Finding the biaxial strain in the (100) plane that gives HfPt2TeSe3S2 (Cm) a chosen mean nearest-neighbour distance

We want the biaxial strain in the (100) plane that brings the mean nearest-neighbour distance of HfPt2TeSe3S2 (Cm) to 2.4955 Å. A deviation of up to 0.0007 Å is accepted. The runs use r2SCAN, in VASP 6.6.1. The available settings are -2.4, -1.6, -0.8 and 0 %. No others can be run.

To begin, we take 0 %. This yields 2.5013 Å.
So far the value is too high. Since stretching a crystal usually moves its atoms apart, the search moves to -1.6 %. The result is 2.4941 Å.
The results at -1.6 % and 0 % bracket the target. We try -0.8 %, which lies between them, and get 2.4978 Å.
Settings -1.6 % and -0.8 % sit next to each other. Their results lie either side of 2.4955 Å. Neither falls within the tolerance. The best available is -1.6 %, at 2.4941 Å. Drawing a line between the two results gives about -1.30 %.